Here is how I found the biaxial strain in the (001) plane at which Si (diamond) has a volume per atom of 19.86 Å³, to within 0.03 Å³. All runs were done with PET-OMAD-S in UPET. Bear in mind that the calculations can be set up at -2.4, -1.6, -0.8 and 0 % and at no other settings.

I started at 0 % and got 20.05 Å³.

Since the value was too high and stretching a crystal usually gives it more volume, the sensible next step was -0.8 %. It gave 19.88 Å³.

Since this lies within the tolerance, the search was complete after two runs.